### A crystal with a set effective electron mass among crystals of 5 elements

Which of 17 crystals of 5 elements has an effective electron mass of 0.159 mₑ, within 0.030 mₑ? Effective electron mass is calculated one candidate at a time with r2SCAN in VASP. The input structures are PBEsol relaxed structures. Earlier calculations give the band gap of each candidate:

| candidate | structure | band gap (eV) |
|---|---|---|
| BaSrZrTiO6 | F-43m | 2.85 |
| BaMgZrHfO6 | Pmmm | 2.71 |
| Cs2SnPbI4Br2 | Pmmm | 0.73 |
| HfSiGeSnO8 | C2 | 3.98 |
| Y2Al4GaInN8 | C2/m | 1.34 |
| ScAlGa4In2O12 | P1 | 3.05 |
| Cs2SnPbBr3Cl3 | Pmmm | 1.16 |
| Na2SiSnCO7 | P2_1/m | 3.90 |
| Ba2Sr2Mg2P3Cl3 | Cm | 0.31 |
| Li2SeC2SN2 | Pm | 4.48 |
| Mg6ScAl2GaO12 | Pm | 3.89 |
| BaSrHfTiO6 | Pmmm | 2.81 |
| BaZrHfSnO6 | Fmm2 | 3.44 |
| ZrSiGeSnO8 | P1 | 3.85 |
| AlGa2In2As3P2 | Cm | 1.13 |
| HfSiGeSnO8 | I-4 | 3.40 |
| Cd2Ag2AsPO8 | Amm2 | 0.92 |

Earlier results for crystals of 5 elements show that those with a larger band gap mostly have a larger effective electron mass. This guides the choice. Run 1 is BaSrHfTiO6, with effective electron mass at 0.678 mₑ. To bring the result down, Cs2SnPbI4Br2 was tried, having a smaller band gap of 0.73 eV. It gives 0.138 mₑ. This crystal lies within tolerance of the target, and the search is complete.